Finding the strain along [11-20] under uniaxial stress that gives Al2SbAs (R3m) the right uniaxial stress

Calculations with r2SCAN in VASP 6.6.1 are used to track down the strain along [11-20] under uniaxial stress at which the uniaxial stress of Al2SbAs (R3m) comes to -2.097 GPa, allowing a margin of 0.200 GPa. Because runs can only be performed at -2, -1, +1 and +2 %, the question comes down to choosing among these settings.

To begin with, a run at +1 % gives 0.950 GPa. So far the result is too high. Physics offers a guide here: more stretching needs more tensile stress. Following that hint, the next run uses -1 % and yields -1.002 GPa. On a linear estimate, the target lies at about -2.1 %. The nearest setting that can be used is -2 %, and it gives -2.051 GPa. The result sits close enough to the target to count as a hit, and the search finishes after three runs.